Find the share of Mg replaced by Nb at which MgO (rock salt) has a gap between filled and empty levels of 0.565 eV, within 0.300 eV. The runs use r2SCAN+rVV10 in VASP. A separate method, HSE06, was used to relax the structures first. We may compute the crystal at 0, 3.7, 6.25 and 12.5 % and at no other setting.

We begin at 6.25 % and obtain 1.212 eV. This is too high, and one run cannot show which way to go, so a second run is made at 0 %. It gives 5.637 eV. The last step led away from the target. At 12.5 %, the other side, the result is 0.554 eV. The result meets the target 0.565 eV within the tolerance, so no further run is needed.